**Screening crystals that contain indium for a target maximum zone-centre phonon frequency without LO shift**

Problem: find a crystal among 10 crystals that contain indium with a maximum zone-centre phonon frequency without LO shift of 608.31 cm⁻¹, within 10.00 cm⁻¹. Method: calculate the maximum zone-centre phonon frequency without LO shift with r2SCAN+D4 in the unnamed code, candidate by candidate.

Each candidate's mean atomic mass is already available, as the table shows.

```
candidate   structure  mean atomic mass (u)
KMg2InS4        I-42m                 41.35
MgGaInO4         Imma                 38.98
InP          wurtzite                 72.90
InAg3      Cu3Au type                109.61
In2AsP           P3m1                 83.88
In2CdO4        spinel                 58.01
InAlN2           P3m1                 42.45
Na2InAgO2        I4mm                 50.11
GaIn2Sb2P        P3m1                 95.64
CuInS2       P6_3/mmc                 60.62
```

In crystals that contain indium, as earlier results show, the maximum zone-centre phonon frequency without LO shift is mostly lower where the mean atomic mass is higher. This points to which candidate to take.

The search starts with GaIn2Sb2P, which gives 308.02 cm⁻¹.

The result is below the target. We therefore turn to a crystal with a lower mean atomic mass, namely In2CdO4 (58.01 u), and obtain 608.82 cm⁻¹.

This crystal meets the target of 608.31 cm⁻¹ within the tolerance, so it is the one we wanted.